SrTi2PbO6 (P4/mmm): finding the pressure that gives the wanted lattice parameter a

At what pressure does the lattice parameter a of SrTi2PbO6 (P4/mmm) come to 3.8457 Å within 0.0040 Å? I determined this with PET-OMAD-S calculations in UPET. The available runs cover 0, 3, 6, 9 and 12 GPa and nothing in between.

My first calculation is at 6 GPa. It gives 3.8630 Å. At this point the value was too high, and it is known that pressure usually shortens the lattice parameters. Following that, I tried 9 GPa, which gave 3.8447 Å. This result meets the target within the tolerance, and two runs were enough.